Which of 9 crystals of space group Cmm2 has a minimum direct gap of 2.417 eV, within 0.070 eV? To find out, the minimum direct gap was calculated for one candidate after another with PBE in GPAW. The crystal structures had already been relaxed with r2SCAN before these calculations were done. The mean atomic mass was already available for all the candidates and is listed below.

| candidate | mean atomic mass (u) |
|---|---|
| Be3CdTe2S2 | 57.35 |
| Ba3ZrTi2O9 | 49.53 |
| Zn3CdTe2S2 | 78.48 |
| NbCu3Se2S2 | 63.20 |
| Zn2CdHgTe2Se2 | 107.11 |
| Zn2CdSnTe2Se2 | 96.88 |
| Hf2SiGeO8 | 48.81 |
| Mg3CdTe2S2 | 63.08 |
| Zn2BeCdTe2Se2 | 83.17 |

In earlier results for crystals of space group Cmm2, the mean atomic mass and the minimum direct gap mostly move in opposite directions, with a higher mean atomic mass going with a smaller minimum direct gap, and this guided the choice. The first candidate is Zn2CdHgTe2Se2, and its minimum direct gap comes out as 0.198 eV. As this is too low, a crystal with a lower mean atomic mass was needed, and Ba3ZrTi2O9, at 49.53 u, gives 2.425 eV. As this falls within the tolerance, this crystal is the one sought, and no further crystals were examined.